# Selecting from crystals that contain cobalt by net spin moment per atom

Our task is to find, among 13 crystals that contain cobalt, a crystal whose net spin moment per atom is 1.10 μB, within 0.04 μB. Each candidate is calculated in turn with PBE+rVV10L, using VASP. The crystal structures used here had been relaxed beforehand with PBEsol. We start from values of density of states near the Fermi level that were already calculated for every candidate:

| candidate | structure | DOS within 0.2 eV of the Fermi level (states/eV per atom) |
|---|---|---|
| FeCo3Ni3Ge | P4mm | 0.9 |
| MnCo6Pt | P4/mmm | 1.6 |
| In2Co3Pd3Sn2 | Pmm2 | 0.9 |
| K3CoF6 | Fm-3m | 0.8 |
| In2Co3Pd3Bi2 | Pmm2 | 0.7 |
| FeCo | Cmmm | 0.9 |
| CoRh | R-3m | 1.5 |
| In2Co3Pd3Sb2 | Pmm2 | 0.7 |
| Ta2CoRu | P4/mmm | 1.0 |
| Co2Rh | P-3m1 | 1.0 |
| Co2Ni2PdPt | P3m1 | 1.2 |
| CoPd | WC type | 1.0 |
| BaCoO3 | P6_3/mmc | 0.5 |

To choose the next candidate, we use a trend seen in earlier results for crystals that contain cobalt: where the density of states near the Fermi level is higher, the net spin moment per atom is mostly larger as well. We begin with Ta2CoRu, for which the calculation gives 0.37 μB. Too low, then, and so the next candidate should have a higher density of states near the Fermi level. We take CoRh (1.5 states/eV per atom) and find 1.12 μB. That is close enough to the target of 1.10 μB, so this crystal is our answer.